### Setting the mean nearest-neighbour distance of Si8GeC (R3m) by variation of strain along [11-20] under uniaxial stress

The question addressed was at what strain along [11-20] under uniaxial stress the mean nearest-neighbour distance of Si8GeC (R3m) would be 2.1904 Å, with a tolerance of 0.0010 Å. It was answered by a series of r2SCAN calculations in VASP. No settings other than -4.5, -3, -1.5 and 0 % could be used for the runs.

At 0 %, the initial calculation yielded 2.2203 Å. The current value was too high, and because stretching a crystal usually moves its atoms apart, the search turned to the side this implied. At -1.5 % the result was 2.2101 Å.

The last two results, joined by a straight line, pointed to roughly -4.4 %. Since -4.5 % was the nearest available setting, the run was made there, giving 2.1906 Å. This met the target of 2.1904 Å within the tolerance, and no further runs were made.